Our target is a density of 13.653 g/cm³, within 0.200 g/cm³, among 10 crystals of the CsCl type that contain platinum. The density is calculated one crystal at a time with r2SCAN+rVV10 in VASP 6.6.1.

The table below gives the mean atomic mass of each candidate, which is known beforehand.

\begin{tabular}{lr}
\hline
candidate & mean atomic mass (u) \\
\hline
ScPt & 120 \\
TaPt & 188 \\
CoPt & 127 \\
TiPt & 121 \\
AlPt & 111 \\
ZrPt & 143 \\
FePt & 125 \\
HfPt & 187 \\
VPt & 123 \\
NbPt & 144 \\
\hline
\end{tabular}

Earlier results give a guide for crystals of the CsCl type that contain platinum: when the mean atomic mass is higher, the density is mostly higher as well.

1. The first candidate, CoPt, comes out at 15.391 g/cm³.
2. Since the result is above the target, we pick AlPt, with a lower mean atomic mass of 111 u. Result: 12.864 g/cm³.
3. The last two results, joined by a straight line, suggest a mean atomic mass of about 116 u. Nearest among the rest is ScPt with 120 u, and it comes out at 11.314 g/cm³.
4. Contrary to the tendency, the result for ScPt moves away from the target. Other factors besides the mean atomic mass matter, and we go on. Since the result is below the target, we pick FePt, with a higher mean atomic mass of 125 u. Result: 14.798 g/cm³.
5. A linear estimate from the last two results points to a mean atomic mass of roughly 123 u. The closest remaining candidate is VPt, at 123 u, which gives 13.615 g/cm³.

That is within the tolerance, so the search is over.